I want to find the biaxial strain in the (001) plane at which the mean nearest-neighbour distance of HfNiSi (half-Heusler) reaches 2.5262 Å, within 0.0030 Å, using SevenNet-0 calculations in SevenNet. My runs have to be done at one of -3, -1.5, 0, +1.5 and +3 %.

I started at -1.5 % and got 2.5019 Å. So far the result is too low. I know that stretching a crystal usually moves its atoms apart, so the next setting to try was 0 %. It gave 2.5137 Å.

By a straight line through the last two results, the target lies at about +1.6 %. I ran the nearest setting, +1.5 %, and got 2.5269 Å. Close enough to 2.5262 Å. Search done.